The question for Ca3VAs2C (P-6m2) is this: at which biaxial strain in the (0001) plane does its density come to 3.58 g/cm³, within 0.01 g/cm³? Calculations with PBEsol in Quantum ESPRESSO will tell us. Here the choice is limited: a run can be performed at 0, +1, +2 and +3 %, and at no other setting.

At 0 %, the first calculation gives a value of 3.68 g/cm³. We know that stretching a crystal usually lowers its density. With the current value too high, this points us toward +1 %, and the run there gives 3.63 g/cm³.

A linear estimate from the last two runs places the target near +2.0 %. The nearest setting we can use is +2 %, and there the calculation gives 3.58 g/cm³. That falls within the tolerance, so no further runs are needed, and the search is complete after three runs.